The aim is to find, among 9 crystals of space group Cmc2_1, one with a band gap of 3.393 eV, within 0.100 eV. Candidates are calculated one by one with PBE in VASP. The crystal structures had been relaxed beforehand with r2SCAN. Each candidate's mean atomic mass is available in advance, as listed here.

| candidate | mean atomic mass (u) |
|---|---|
| Pd3PtGe4 | 101 |
| Pd3PtSi2Ge2 | 89 |
| MgCd2Se3 | 81 |
| MgCd2S3 | 58 |
| Pd3PtSi4 | 78 |
| MgCd2Te3 | 105 |
| Sc2GaN3 | 34 |
| La2Ti2O7 | 44 |
| TiSiO4 | 23 |

Among crystals of space group Cmc2_1, a higher mean atomic mass mostly goes with a smaller band gap, according to earlier results. The search uses this.

1. Run 1 is Pd3PtSi4. Its band gap is 0.000 eV.
2. This is too low, so the next candidate has a lower mean atomic mass: Sc2GaN3, with 34 u. It gives 1.028 eV.
3. The value is below the target, so TiSiO4 comes next. Its mean atomic mass, 23 u, is lower, and its result is 4.036 eV.

Outcome: none. Interval for the mean atomic mass, from the results and the search rule: 23 u to 34 u. Untried candidates in that interval: none. Closest result: TiSiO4, 4.036 eV.